The question is what biaxial strain in the (100) plane brings the volume per atom of HgCdTe2 (P-4m2) to 34.88 Å³, give or take 0.05 Å³. It is settled by SevenNet-0+D3(BJ) calculations in SevenNet. Calculations are limited to -1, 0, +1 and +2 %.

The search begins at 0 %, which gives 35.04 Å³. The value so far is too high. Since stretching a crystal usually gives it more volume, the next setting is −1 %, on the side this points to. It gives 34.77 Å³. No setting meets the tolerance. The target of 34.88 Å³ lies between the results for −1 % and 0 %, which are neighbouring settings, but neither is close enough. The nearer is −1 %, at 34.77 Å³. A straight line between the two results reaches 34.88 Å³ at about −0.6 %.